**Selection from crystals that contain titanium on the basis of Debye temperature**

For a set of 10 crystals that contain titanium, a candidate with a Debye temperature of 515 K, within 20 K, was sought. The calculations were performed with the unnamed code and PBEsol, one candidate at a time.

The following table lists the candidates together with their mean nearest-neighbour distance, taken from earlier calculations.

| candidate | structure | mean nearest-neighbour distance (Å) |
|---|---|---|
| Ti2SnPbO6 | P4/mmm | 2.113 |
| Ti3N | P6_322 | 2.053 |
| TiCo3Rh3Mo | P4mm | 2.537 |
| HfTi2MoSi4 | Pm | 2.480 |
| TiTaNbC3 | I4mm | 2.161 |
| Ti2In | P6_3/mmc | 2.744 |
| YTiGa | P4/nmm | 2.816 |
| TiW2 | I4/mmm | 2.698 |
| Ti3SiC2 | P6_3/mmc | 2.190 |
| Ti2PtSi2 | P4/mbm | 2.441 |

Candidates were selected with the help of earlier results for crystals that contain titanium, which show that a larger mean nearest-neighbour distance mostly coincides with a lower Debye temperature. A value of 826 K was obtained for the first candidate, Ti3SiC2. Since the value exceeded the target, TiW2, with a larger mean nearest-neighbour distance of 2.698 Å, was calculated next, yielding 282 K. Fitting a straight line to the last two results pointed to a mean nearest-neighbour distance of about 2.480 Å. Next was HfTi2MoSi4, with 2.480 Å, the nearest available. Result: 514 K. Since this result lies within the tolerance, the search was concluded with this crystal.